Dependence of the lattice parameter a of MnPt3 (Cu3Au type) on pressure

Using PBEsol in GPAW 26.7.0, we search for the pressure at which MnPt3 (Cu3Au type) has a lattice parameter a of 3.8671 Å, to within 0.0030 Å. Calculations are available only at 0, 3, 6 and 12 GPa.

A first run at 6 GPa returns 3.8467 Å.

It is known that pressure usually shortens the lattice parameters. As the result was too low, the search moved to 3 GPa and obtained 3.8609 Å.

The direction was correct but the step too small. The run at 0 GPa, beyond the last one, yields 3.8761 Å.

Between 0 GPa and 3 GPa, two adjacent settings, the result passes through 3.8671 Å without either run falling within the tolerance. The search thus ends without a match. The nearest result, 3.8609 Å, belongs to 3 GPa, and interpolation places the target at about 1.8 GPa.